# Finding the strain along [001] under uniaxial stress at which AgGaS2 (I-42d) reaches a target uniaxial stress

To find the strain along [001] under uniaxial stress that brings the uniaxial stress of AgGaS2 (I-42d) to 0.6 GPa (tolerance 0.1 GPa), we ran a series of HSE06 calculations in the unnamed code. Only the settings -1.5, -0.75, +0.75 and +1.5 % are accessible in the present set of runs.

We started at -1.5 %, which gives -0.5 GPa.
At this stage the result was too low. It is known that more stretching needs more tensile stress, so -0.75 % was chosen next, giving -0.3 GPa.
The last step went in the right direction but not far enough, so we continued to +0.75 %, which gives 0.3 GPa.
A straight line through the last two runs reaches the target at about +1.50 %. The nearest available setting, +1.5 %, gives 0.6 GPa.
With 0.6 GPa at +1.5 %, the search ends after four runs.